Finding a crystal with a chosen Fermi velocity among crystals that contain silicon

Here we have 10 crystals that contain silicon, and we look for one with a Fermi velocity of 8.7 ×10⁵ m/s, within 0.2 ×10⁵ m/s. The Fermi velocity is calculated for one candidate at a time with r2SCAN+rVV10 in VASP. The crystal structures themselves come from an earlier relaxation with rev-vdW-DF2, a separate method.

Before we start, the table shows the known mean atomic mass of every candidate.

| candidate | structure | mean atomic mass (u) |
|---|---|---|
| InAuSi | I4mm | 113.3 |
| SrSiN2 | P-6m2 | 35.9 |
| SiSbBr | P3m1 | 76.6 |
| SnGeSiC | R3m | 57.9 |
| InCuSi | I4mm | 68.8 |
| InAgSi | I4mm | 83.6 |
| SiSnPbC | R3m | 91.5 |
| ZnSiN2 | P-6m2 | 30.4 |
| SiSnPbC | Pmm2 | 91.5 |
| SiGeN2 | P-6m2 | 32.2 |

Here is a helpful pattern from earlier results: among crystals that contain silicon, the mean atomic mass and the Fermi velocity mostly rise together. So we let the mean atomic mass guide our choice. For SiSbBr, the first one we try, the Fermi velocity is 4.6 ×10⁵ m/s. Since the result is too low, the next candidate should have a higher mean atomic mass. We take InAuSi (113.3 u) and get 10.2 ×10⁵ m/s. That is too high, so next we try a crystal with a lower mean atomic mass: SiSnPbC (R3m), whose mean atomic mass is 91.5 u. It gives 8.6 ×10⁵ m/s. This crystal matches the target of 8.7 ×10⁵ m/s, so we are done after three runs.